## Exercise: choosing among crystals with the zinc-blende structure by lattice parameter a

Problem: 14 crystals with the zinc-blende structure are candidates for a lattice parameter a of 5.71 Å, within 0.07 Å. We calculate them one by one with SevenNet-0 in SevenNet. For each candidate, the mean atomic mass is given:

```
candidate  mean atomic mass (u)
CuBr                      71.72
GaSi                      48.90
AlN                       20.49
BP                        20.89
AlSb                      74.37
ZrN                       52.62
CdSe                      95.69
GeSn                      95.67
AlP                       28.98
AlAs                      50.95
CuSe                      71.26
RbF                       52.23
MgSe                      51.64
CdS                       72.23
```

Earlier results for crystals with the zinc-blende structure show that a higher mean atomic mass mostly goes with a larger lattice parameter a. This guides the choice.

The search begins with AlN, giving 4.40 Å.

This is too low, so a crystal with a higher mean atomic mass comes next: CuBr, with a mean atomic mass of 71.72 u. It gives 5.70 Å.

This crystal meets the tolerance and ends the search.